Target: a volume per atom of 29.862 Å³ for GeSnSe4 (I-4), with a tolerance of 0.030 Å³. We vary the strain along [100] under uniaxial stress and calculate each case with r2SCANh in the unnamed plane-wave code. Only -3, -2, -1 and 0 % are possible settings for a run here.

We start at 0 % and get 30.193 Å³. The current value is too high, and stretching a crystal usually gives it more volume. So the next run uses −1 %. The result is 30.031 Å³. Fit a straight line to the last two results and the target lands at roughly −2.0 %. At −2 %, the nearest setting, we get 29.864 Å³. This is close enough to 29.862 Å³, within the tolerance. The search ends after three runs.

The following table puts the runs described above side by side, in the sequence they were made.

```json
[
  {"strain (%)": 0, "volume per atom (Å³)": 30.193},
  {"strain (%)": -1, "volume per atom (Å³)": 30.031},
  {"strain (%)": -2, "volume per atom (Å³)": 29.864}
]
```